# Biaxial strain in the (11-20) plane required for a target density in Si3N4 (P6_3/m)

At which biaxial strain in the (11-20) plane does the density of Si3N4 (P6_3/m) reach 3.092 g/cm³, within 0.004 g/cm³? This is answered with PBEsol calculations in VASP. Runs are available only at 0, +0.75, +1.5 and +2.25 %.

Starting at 0 %, the calculation gives 3.177 g/cm³. Stretching a crystal usually lowers its density. With the value too high, the next run uses +0.75 % and gives 3.147 g/cm³. By a linear estimate the target lies at about +2.12 %. The next run is at the nearest available setting, +2.25 %: 3.090 g/cm³. The target is 3.092 g/cm³, and this result is within tolerance. The search ends after three runs.